Searching films that contain chlorine for a given ionisation energy

Which of these 14 films that contain chlorine has an ionisation energy of 3.682 eV, within 0.100 eV? The ionisation energy is calculated with PBE in Quantum ESPRESSO 7.5, one candidate at a time. From earlier calculations, the candidates have the following values of band gap.

| candidate | crystal structure | film | band gap (eV) |
|---|---|---|---|
| K2NaCl3(11-20) | P-3m1 | 6.5 Å | 4.1 |
| La2Br3Cl3(0001) | – | 9 Å, Br at the surface | 3.3 |
| CuCl(10-10) | wurtzite | 13.2 Å | 1.1 |
| RbClO3(11-20) | R3m | 12.1 Å | 5.2 |
| ScH2Cl(11-20) | P6/mmm | 5.4 Å | 0.6 |
| NaCuCl2(11-20) | P3m1 | 8.1 Å | 2.1 |
| Sr3H4Cl2(111) | – | 10 Å, Cl at the surface | 2.1 |
| NaLiCl2O8(010) | Amm2 | 10.2 Å | 5.4 |
| CsTlICl(110) | P4mm | 3.5 Å | 2.9 |
| LiYNCl(11-20) | R3m | 7.0 Å | 1.9 |
| Ca2ClF3(11-20) | R3m | 7.8 Å | 5.1 |
| CuBiSCl2(100) | Cmcm | 6.0 Å | 1.3 |
| LaCuNCl(11-20) | R3m | 8.0 Å | 1.7 |
| Cs2PtI3Cl3(11-20) | R3m | 16.1 Å | 1.2 |

Among films that contain chlorine, a larger band gap has mostly gone with a higher ionisation energy in earlier results. That is a useful guide for picking the next candidate.

The first candidate is LaCuNCl(11-20), and its ionisation energy comes out as 3.540 eV. Since the result is below the target, a crystal with a larger band gap comes next. LiYNCl(11-20), at 1.9 eV, gives 3.651 eV. So this is the crystal in question, and the search stops after two runs.